For LuYO3 (P3m1), the aim is to locate the biaxial strain in the (0001) plane at which the density equals 7.88 g/cm³ within 0.02 g/cm³. The runs below were done with CHGNet 0.3.0 in the chgnet package. For this question the available runs cover -3, -1.5, 0, +1.5 and +3 % only.

The first run, at 0 %, gives 7.79 g/cm³. So far the result is too low. It is known that stretching a crystal usually lowers its density, so -3 % is the natural next step, and it gives 7.98 g/cm³.

A straight line through the last two runs reaches the target at about -1.4 %. The nearest available setting is -1.5 %, which gives 7.89 g/cm³. The result lies within the allowed deviation from the target, so the search ends after three runs.

The table that follows lists each of these runs in turn, in the order they were made.

```
strain (%)  density (g/cm³)
0                      7.79
-3                     7.98
-1.5                   7.89
```